Al3Co2CuW2 (Pmmm): adjusting biaxial strain in the (100) plane to reach a given density

We looked for the biaxial strain in the (100) plane that brings the density of Al3Co2CuW2 (Pmmm) to 9.666 g/cm³ (tolerance 0.007 g/cm³), calculating with PBE in VASP 6.6.1. The settings open to us are limited to -1.5, -0.75, 0, +0.75 and +1.5 %.

The first run, at +1.5 %, gives 9.644 g/cm³.

At this stage the value is too low. Given that stretching a crystal usually lowers its density, the next setting is +0.75 %, at 9.680 g/cm³. The search ends without a match. The results for +0.75 % and +1.5 %, which are neighbours, bracket 9.666 g/cm³, yet both fall outside the tolerance. +0.75 % comes closest with 9.680 g/cm³. Linear interpolation puts the target at about +1.04 %.